I want to find, among 13 crystals that contain tungsten, one with a density of states near the Fermi level of 0.16 states/eV per atom, within 0.03 states/eV per atom. I compute the candidates one after another with PBEsol+SOC in GPAW. Before these calculations, I had relaxed the crystal structures with r2SCAN. The mean atomic mass is already known for each candidate:

```
candidate  structure  mean atomic mass (u)
PdWMoSi3        Amm2                    78
WP2             C2/m                    82
WSiGe           I4mm                    95
AgW        CsCl type                   146
WMoSi3Ge        Amm2                    73
TaCo3Ru3W       P4mm                   106
TaWMoP3           Cm                    92
PtWMoSi3        Amm2                    93
WMoN2           Pmm2                    77
TaVWP3            Cm                    85
TiWMoSi3        Amm2                    69
Nb2WMoAs4       Pmm2                    96
TaNbWP3           Cm                    92
```

I guide the choice by a trend seen in earlier results for crystals that contain tungsten: those with a higher mean atomic mass mostly have a higher density of states near the Fermi level. I begin with WMoN2 and obtain a density of states near the Fermi level of 0.53 states/eV per atom. Since the result exceeds the target, I choose TiWMoSi3, with a lower mean atomic mass of 69 u. It yields 0.16 states/eV per atom. This crystal is the one I was looking for, so the search ends here.